The question for W2Mo (Fmmm) is at which strain along [100] under uniaxial stress its density reaches 16.31 g/cm³, within 0.02 g/cm³. We are answering it with EAM calculations in LAMMPS 22 Jul 2025. We can carry out the calculations at -3, -1.5, 0, +1.5 and +3 %, and at no other settings.

At 0 %, the starting point, the result is 16.20 g/cm³. So far the result is too low. Since stretching a crystal usually lowers its density, we moved to -1.5 % next, and that gave 16.31 g/cm³. That is within the tolerance, so the search ends here after two runs.